I want to find which of 9 crystals that contain tin has a reflectance at 589 nm of 15.7 %, within 0.7 %. I calculate the reflectance at 589 nm one candidate at a time with r2SCAN+rVV10 in VASP. From earlier calculations I already have the band gap for every candidate, listed below.

| candidate | structure | band gap (eV) |
|---|---|---|
| Ge3SnO6 | R3 | 3.203 |
| SnS | Cmcm | 0.304 |
| GeSnO3 | R-3 | 2.978 |
| Mg2ZnSn3O6 | Pm | 1.323 |
| GeSn3O6 | R3 | 2.857 |
| SnS2 | P6_3mc | 1.555 |
| TiSn3Se7S | Pm | 0.000 |
| SnPb5O8 | P-1 | 2.828 |
| Sn2O3 | R-3 | 2.606 |

Earlier results for crystals that contain tin show that those with a larger band gap mostly have a lower reflectance at 589 nm. I use this to guide the choice.

I start with Mg2ZnSn3O6, which gives 25.4 %.

That is too high, so I take a crystal with a larger band gap: Sn2O3, with 2.606 eV. It gives 15.3 %.

The result is close enough to 15.7 %, which makes this the crystal I was after.